# Selection from crystals that contain titanium for a given bulk modulus

Goal: among 11 crystals that contain titanium, one with a bulk modulus of 255.49 GPa, within 8.00 GPa. Candidates run one by one with PET-MAD-S 1.6 in UPET.

The table gives the formation energy of each candidate, taken from earlier calculations.

```
candidate	structure	formation energy (eV/atom)
Ti4V3MoN4	Pmm2	-1.18
Ti3NbSi2Ge2	Pm	-0.47
TiWSi4	C2/m	-0.35
TiMoSe4	Imma	-0.83
Ti6NbN7	R-3m	-1.87
Ti2WSiC2	P6_3mc	-0.72
TiNbMo2	Heusler	-0.09
Ti2SiGe	P2_1/m	-0.71
TiZnCu2Se4	I-42m	-0.72
Ti2VCN2	I4/mmm	-1.52
Ti3Nb2V2N7	R3m	-1.52
```

Among crystals that contain titanium, a higher formation energy has mostly gone with a lower bulk modulus in earlier results. The choice follows this.

Run 1 is TiWSi4, with bulk modulus at 157.41 GPa. That is too low, so the next candidate has a lower formation energy: TiMoSe4, with -0.83 eV/atom. It gives 58.58 GPa. TiMoSe4 moved away from the target, against the rule of thumb, so formation energy is not all that counts. The search continues. We are below the target, so a crystal with a lower formation energy comes next. For Ti6NbN7, with -1.87 eV/atom, the value is 256.03 GPa. This is the crystal sought, found after three runs.